### Target minimum direct gap for KTaO3 (cubic perovskite): search over pressure

The aim is to find the pressure at which the minimum direct gap of KTaO3 (cubic perovskite) reaches 3.057 eV, within 0.008 eV. This is determined by calculations with PBE in CP2K. The crystal structures had been relaxed beforehand with PBEsol. Runs can be performed at 0, 5, 10, 15 and 20 GPa, and at no other setting.

A first calculation at 0 GPa gives 2.928 eV. The first run used the extreme setting at one end of the available range, and its value was already too low. Only settings on one side of it could therefore raise the value, and the next run used 5 GPa, which gave 2.978 eV.

From a straight line through the two latest runs, the target lies at about 12.9 GPa. The nearest setting available is 15 GPa. It gives 3.054 eV. This lies within the tolerance of the target value, and the search ends here.